Tuning the strain normal to the plane of NbFeO4 (P2/c) by biaxial strain in the (001) plane

The aim was to find the biaxial strain in the (001) plane at which the strain normal to the plane of NbFeO4 (P2/c) reached 0.78 %, within 0.20 %. This was done with MACE-MPA-0 calculations in MACE 0.3.16. Only the settings -2, -1, +1 and +2 % were available for the runs.

At -2 %, the first run gave 1.73 %.

At this stage the result was too high. It is known that a crystal that is stretched in a plane usually gets thinner across it, so the search moved to -1 %. There the value was 0.87 %.

This was within the tolerance, and the search ended there.